### A crystal of required mean nearest-neighbour distance, sought among crystals that contain molybdenum

Which of 10 crystals that contain molybdenum has a mean nearest-neighbour distance of 2.71 Å, within 0.03 Å? The mean nearest-neighbour distance is calculated for one candidate at a time with r2SCAN in the unnamed plane-wave code.

The mean atomic mass of each candidate is already known and is listed below.

```
candidate            mean atomic mass (u)
MoO3 (P4/ncc)                        36.0
TaCo6Mo (P-6m2)                      78.8
NbW2Mo (Pmmm)                       139.1
WMoO5 (Amm2)                         51.4
Ir3Mo (P6_3/mmc)                    168.2
Ti3Al2Mo3C4 (P-3m1)                  44.5
WMoB (P3m1)                          96.9
MoPb2O5 (C2/m)                       73.8
Ta6Mo (C2/m)                        168.8
BaMo6S8 (R-3)                        64.6
```

Within crystals that contain molybdenum, earlier work shows that a larger mean nearest-neighbour distance is mostly found together with a higher mean atomic mass, and candidates are chosen accordingly.

The first candidate is Ta6Mo, with a mean nearest-neighbour distance of 2.78 Å. The result exceeds the target. The next candidate is therefore Ir3Mo, whose mean atomic mass is lower at 168.2 u, and it yields 2.71 Å. With the target of 2.71 Å met within the tolerance, the search ends here, after two runs, with this crystal.